### Matching a target minimum direct gap within crystals that contain aluminium

Goal: one of 13 crystals that contain aluminium with a minimum direct gap of 1.4 eV, within 0.1 eV. Candidates are calculated singly with r2SCAN in GPAW 26.7.0. I took the structures from an earlier relaxation with PBEsol. For every candidate, the mean atomic mass is known in advance and given below.

\begin{tabular}{lr}
\hline
candidate & mean atomic mass (u) \\
\hline
Al2GaAs3 (P3m1) & 58 \\
AlGa2SbAs2 (P3m1) & 73 \\
AlInAsP (R3m) & 62 \\
AlGa5As4P2 (R3) & 61 \\
Al5InAs6 (Cm) & 58 \\
Al4In2As5P (Cm) & 62 \\
AlGaSbAs (R3m) & 73 \\
Al2GaAs2P (P3m1) & 51 \\
ScAlO3 (R3) & 24 \\
AlInSbAs (Pmm2) & 85 \\
ScAlGaInO6 (Cm) & 35 \\
AlIn2As3 (P3m1) & 80 \\
Na2AlGaO4 (P-3m1) & 26 \\
\hline
\end{tabular}

For crystals that contain aluminium, earlier results link a higher mean atomic mass to a lower value of minimum direct gap in most cases. I pick candidates with this in mind.

1. I start with AlInSbAs, which gives 0.6 eV.
2. Too low, so I move to a lower mean atomic mass and pick AlGa2SbAs2 (73 u). The result is 0.3 eV.
3. The result for AlGa2SbAs2 moved away from the target, against the rule of thumb, so the mean atomic mass is not all that counts. I continue the search. Since the value is too low, we look for a lower mean atomic mass. Al2GaAs3 has 58 u, and its result is 1.6 eV.
4. A straight line through the last two results puts the target at a mean atomic mass of about 60 u. Of the candidates left, AlGa5As4P2 comes nearest, with 61 u, and it gives 1.3 eV.

That matches the target of 1.4 eV within the tolerance, and I stop after four runs.